Calculations with r2SCAN in VASP 6.6.1 are used to find which of 10 crystals that contain potassium has a volume per atom of 32.3 Å³. Candidates are taken one by one, and a deviation of up to 0.7 Å³ is accepted. The mean atomic mass of every candidate is known beforehand:

| candidate | mean atomic mass (u) |
|---|---|
| KAlTeS (Pmm2) | 56.4 |
| K3NaCr2O8 (P-3m1) | 26.6 |
| K2CuSbI6 (Fm-3m) | 102.5 |
| Rb2KScF6 (Fm-3m) | 36.9 |
| K2CaSiO4 (I-42m) | 26.3 |
| CsKAg2F6 (I422) | 50.2 |
| K6NbSbSe8 (R3) | 67.6 |
| K3ScCl6 (Fm-3m) | 37.5 |
| KMgH3 (cubic perovskite) | 13.3 |
| KLiHgTe2 (I-4m2) | 100.4 |

Earlier results for crystals that contain potassium show that those with a higher mean atomic mass mostly have a larger volume per atom. This guides the choice of the next candidate.

First comes K2CaSiO4, with a volume per atom of 16.3 Å³.

That is too low, so the next candidate has a higher mean atomic mass: K6NbSbSe8, with 67.6 u. It gives 32.6 Å³.

This is the crystal the search was aiming for.